For Co2Ni2PdPt (P3m1), the strain along [0001] under uniaxial stress is to be found at which the volume per atom equals 12.771 Å³ within 0.010 Å³. To this end, a series of calculations is performed in SevenNet with SevenNet-0. Runs were possible at -1.6, -0.8, 0, +0.8 and +1.6 % only, and the discussion below is confined to these settings.

The first calculation, at 0 %, gives 12.667 Å³.

At +0.8 %, the calculation gives 12.720 Å³. This setting was selected because the preceding value was too low and because stretching a crystal usually gives it more volume.

From the last two runs, a linear estimate gives about +1.57 %. Of the available settings, +1.6 % lies closest, and it yields 12.777 Å³.

As this value is within the tolerance of the target, the search is concluded, having required three runs in total.